The task in this entry is to find, among 13 crystals of space group Cmmm, one whose mean nearest-neighbour distance is 2.60 Å within 0.04 Å. Each candidate is calculated separately with PET-MAD-S 1.6 in UPET 0.3.1.

For every candidate I already have the mean atomic mass, as the following table shows.

| candidate | mean atomic mass (u) |
|---|---|
| Y2PF3 | 44 |
| ZnHg3Te4 | 147 |
| CaMgF4 | 23 |
| Ti4CN3 | 31 |
| CsSbI4 | 127 |
| BaCd2S3 | 76 |
| GaIn3Te4 | 116 |
| ZrNb5N6 | 53 |
| TiSi3O8 | 22 |
| WSO2 | 62 |
| NbPF | 48 |
| CaCd2S3 | 60 |
| SrCd2S3 | 68 |

Among crystals of space group Cmmm, a higher mean atomic mass has mostly gone with a larger mean nearest-neighbour distance in earlier results. I let this guide which candidate to try. I start with NbPF and obtain 2.28 Å. To bring the value up I take BaCd2S3, whose mean atomic mass of 76 u is higher. It yields 2.66 Å. A straight line through the last two results puts the target at a mean atomic mass of about 72 u. Of the candidates left, SrCd2S3 comes nearest with 68 u, and it gives 2.64 Å. The search is complete after three runs, since this is the crystal sought.